### Setting the Fermi velocity of CoPdSeO (R3m) by strain along [0001] under uniaxial stress

The aim is the strain along [0001] under uniaxial stress at which the Fermi velocity of CoPdSeO (R3m) comes to 1.79 ×10⁵ m/s, within 0.01 ×10⁵ m/s. The runs use PBEsol in SIESTA 5.4.2. Only the settings -1.5, -0.75, 0, +0.75 and +1.5 % can be computed.

The search starts at -1.5 %, which gives 1.83 ×10⁵ m/s. The opening run, at an extreme setting, gave too high a value. That leaves settings on a single side. Next is -0.75 %, with a result of 1.79 ×10⁵ m/s. This is within the tolerance, so the search ends.